The question is which of 12 crystals that contain calcium has a density of states near the Fermi level of 0.7 states/eV per atom, within 0.1 states/eV per atom. The density of states near the Fermi level is calculated for one candidate at a time with optB88-vdW in CP2K.

The mean nearest-neighbour distance of each candidate, known from earlier calculations, is listed in the table below.

```
candidate    structure  mean nearest-neighbour distance (Å)
CaLa2Hf          P-3m1                                 3.44
CaCdAu2        Heusler                                 3.03
CaSn              Cmcm                                 3.13
CaLa2Ti          P-3m1                                 3.34
CaPt2P2         I4/mmm                                 2.53
CaLa2Zr          P-3m1                                 3.45
CaAl2      cubic Laves                                 3.00
CaGa2         P6_3/mmc                                 2.79
CaCd         CsCl type                                 3.30
CaPd         CsCl type                                 3.04
CaSi2           I4/mmm                                 2.45
CaLa2Sc          P-3m1                                 3.50
```

For crystals that contain calcium, earlier results indicate that the density of states near the Fermi level is mostly higher when the mean nearest-neighbour distance is larger. This trend was applied when selecting candidates.

The first candidate is CaPd, for which 0.4 states/eV per atom is obtained. Too low a value is found, so the search moves to a larger mean nearest-neighbour distance. For CaCd, with 3.30 Å, 0.7 states/eV per atom is obtained. The search ends with CaCd, where 0.7 states/eV per atom is found, after two runs in all.